**Tuning the mean nearest-neighbour distance of ZrTi5N6 (C2/m) through the biaxial strain in the (001) plane**

At which biaxial strain in the (001) plane does ZrTi5N6 (C2/m) attain a mean nearest-neighbour distance of 2.1000 Å within 0.0010 Å? I address this question with PBE in SIESTA. For this question I was limited to -2, -1, 0, +1 and +2 %.

The initial run at 0 % gives a value of 2.1151 Å. At this point my result was too high. It is known that stretching a crystal usually moves its atoms apart, so the next setting I chose was -1 %, and it yielded 2.1076 Å.

From a linear estimate based on the last two runs, I expect the target near -2.0 %. I run the closest available setting, -2 %, and obtain 2.1005 Å. With 2.1005 Å at -2 %, the target of 2.1000 Å is reached after three runs.